# Biaxial strain in the (0001) plane and the density of BaO (NiAs type)

The biaxial strain in the (0001) plane required for BaO (NiAs type) to have a density of 6.244 g/cm³, within a tolerance of 0.010 g/cm³, is found through a series of r2SCAN calculations in the unnamed code. Calculations are available only at the settings -1, -0.5, 0, +0.5 and +1 %.

The first run, at +0.5 %, gives 6.147 g/cm³. It is known that stretching a crystal usually lowers its density. As the result so far is too low, the search moves to 0 %, where the value is 6.196 g/cm³.

Following a straight line through the two latest results leads to about −0.49 %. The nearest setting, −0.5 %, produces 6.246 g/cm³. With the result inside the tolerance, the search is complete after three runs.